# Locating the pressure at which TaSbCl8 (Cmmm) attains a given lattice parameter b

The pressure at which the lattice parameter b of TaSbCl8 (Cmmm) attains 9.295 Å, within 0.030 Å, was located by means of optB88-vdW calculations in CP2K. Runs are available at 0, 0.5, 1, 1.5 and 2 GPa and at no other settings.

We began at 0.5 GPa, which yielded 9.522 Å. The value obtained so far was too high. Since pressure usually shortens the lattice parameters, the next run used 1 GPa, which gave 9.388 Å. The last two results, joined by a straight line, point to about 1.35 GPa. A calculation at the nearest available setting, 1.5 GPa, gave 9.282 Å. With this value inside the tolerance, the search was concluded.